The question addressed was which of 9 crystals with the wurtzite structure attains a minimum direct gap of 3.62 eV, within 0.20 eV. The minimum direct gap was calculated successively for single candidates, using PBE with FLEUR. All structures had been relaxed previously, using PBEsol.

The mean atomic mass was available for every candidate in advance and is tabulated below.

```
candidate	mean atomic mass (u)
CuI	95
GaP	50
BeS	21
AlAs	51
MgSe	52
MgS	28
LiI	67
LiCl	21
BN	12
```

Earlier results for crystals with the wurtzite structure show that those with a higher mean atomic mass mostly have a smaller minimum direct gap. This is used to guide the choice of candidates.

The calculations began with MgSe, whose minimum direct gap came out as 2.67 eV. A result below the target was obtained, so GaP was selected, having a lower mean atomic mass of 50 u. The calculation gave 1.40 eV. Contrary to the rule of thumb, the result for GaP departed from the target. The mean atomic mass alone is thus insufficient as a guide, and the search was continued. Since the last result was too low, a candidate with a lower mean atomic mass was taken. For MgS (28 u), 3.48 eV was obtained. This crystal is therefore the one that was sought, and the search is ended.